For a set of 13 crystals of four elements, the task is to find one with a longitudinal speed of sound of 6.50 km/s, within 0.20 km/s. Candidates are calculated one by one with SevenNet-0 in SevenNet 0.13.0.

Earlier calculations provide the mean nearest-neighbour distance of each candidate, as listed below.

| candidate | structure | mean nearest-neighbour distance (Å) |
|---|---|---|
| CsTiSeO | Pmm2 | 2.347 |
| HfSiN2O | Cm | 1.772 |
| SiSbAsO7 | P6_3 | 1.762 |
| KLaHf2O6 | Pmm2 | 2.195 |
| AlGaInP3 | P3m1 | 2.414 |
| Co2NiRuSi8 | C2/m | 2.316 |
| CsRbGeF6 | F-43m | 2.142 |
| Mg3CdTe2S2 | Cmm2 | 2.586 |
| Sn2Te2SeS | C2/m | 2.751 |
| ZrTiPb2O6 | P4/mmm | 2.170 |
| Ga2In2SiO8 | C2/m | 1.866 |
| LiTi2InO6 | R3 | 1.930 |
| InCuAgIr | Pmmm | 2.765 |

The next candidate was chosen using a trend from earlier results for crystals of four elements: a larger mean nearest-neighbour distance mostly goes with a lower longitudinal speed of sound. For the first candidate, ZrTiPb2O6, the result is 5.79 km/s. Since the value is too low, the next candidate is Ga2In2SiO8, with a smaller mean nearest-neighbour distance of 1.866 Å. Its result is 6.55 km/s. This is within the tolerance, and the search ended after two runs with this crystal.